Search over pressure for a chosen minimum direct gap of Zr3HfO8 (Amm2)

This search sought the pressure giving Zr3HfO8 (Amm2) a minimum direct gap of 6.312 eV, within 0.004 eV. All runs used HSE06@PBE with GPAW. The geometries came from an earlier relaxation with PBE. Runs were possible only at 0, 5, 10 and 15 GPa.

The search started at 0 GPa, which gave 6.225 eV. An initial value below the target, obtained at the limit of the range, left settings on only one side to try. Next was 10 GPa: 6.281 eV.

The last two results, joined by a straight line, pointed to about 15.5 GPa. The nearest setting was 15 GPa, which gave 6.309 eV. As this lay within the tolerance, the search stopped here, having used three runs.